The question addressed here is at which pressure the minimum direct gap of Al3BN4 (Pm) reaches 4.48 eV, within 0.01 eV, and it is answered by revPBE calculations in Quantum ESPRESSO. Structural relaxation had been performed earlier with PBE, and the resulting crystal structures were used as they were. Calculations are available only at 0, 2, 4, 6 and 8 GPa, so the answer can be given only in terms of these settings.

At 2 GPa, the initial run produces 4.30 eV.

Since the result is too low and the direction of change is not yet known, a second run is carried out at 4 GPa, which yields 4.36 eV.

The last two runs, joined by a straight line, suggest that the target lies at about 8.0 GPa. The next run therefore uses 8 GPa, the nearest setting available, and gives 4.48 eV.

Since this agrees with the target of 4.48 eV within the tolerance, no further runs are needed.